Target density for TaCo3Ni3Mo (Pm): a search over biaxial strain in the (001) plane

I search for the biaxial strain in the (001) plane that brings the density of TaCo3Ni3Mo (Pm) to 11.452 g/cm³ ± 0.020 g/cm³, calculating with PBEsol in SIESTA. The settings I can compute are limited to -2.25, -1.5, -0.75 and 0 %.

I start at -0.75 % and obtain 11.507 g/cm³. The value so far is too high. Since stretching a crystal usually lowers its density, I moved to 0 %, which gives 11.404 g/cm³. I found no setting that works. The target of 11.452 g/cm³ lies between the results for -0.75 % and 0 %, which are neighbours in the list, yet both miss the tolerance. Closest: 0 %, with 11.404 g/cm³. Linear interpolation puts the target near -0.35 %.